**The pressure at which TaIrO4 (P2_1/c) reaches a given mean nearest-neighbour distance**

For TaIrO4 (P2_1/c), the question is which pressure brings the mean nearest-neighbour distance to 2.0006 Å, within 0.0020 Å. Runs with MACE-MPA-0 in MACE 0.3.16 settle it. For this question the available settings are 0, 5, 10, 15 and 20 GPa, and the answer must be drawn from among them.

At 10 GPa, the starting point, the result is 2.0175 Å.

The value so far is too high. Since pressure usually brings the atoms closer together, the next setting lies on the side that corrects this, and it is 20 GPa. It gives 2.0018 Å.

The target of 2.0006 Å is thus met within the tolerance, and the search ends.